The aim is to determine the biaxial strain in the (0001) plane at which the in-plane stress of AlGaO3 (R32) reaches 9.0 GPa to within 1.0 GPa. The question is addressed through calculations with MACE-MPA-0 in MACE 0.3.16. Runs were possible at -2, -1, +1 and +2 % only, and the discussion below is confined to these settings.

The search begins at +1 %, where the result is 4.8 GPa.

At +2 %, the calculation gives 9.3 GPa. This setting was selected because the preceding value was too low and because more stretching needs more tensile stress.

This is sufficiently close to the target value of 9.0 GPa, and the search ends here.

An interpolation between the runs places the exact value of 9.0 GPa at approximately +1.93 %.